# Finding the biaxial strain in the (0001) plane that gives PbI2 (CdI2 type) a chosen band gap

For PbI2 (CdI2 type), the band gap should reach 2.10 eV, within 0.01 eV. The biaxial strain in the (0001) plane needed is found with rev-vdW-DF2 in VASP 6.6.1. The choice is limited to -3, -1.5, 0, +1.5 and +3 %, since runs are possible only there.

A first run at 0 % yields 2.12 eV. Too high, but a single run gives no direction. A second run at −3 % gives 2.19 eV. A straight line through the last two runs reaches the target at about +0.9 %. The nearest available setting, +1.5 %, gives 2.10 eV. That lies close enough to the target of 2.10 eV, and the search stops here.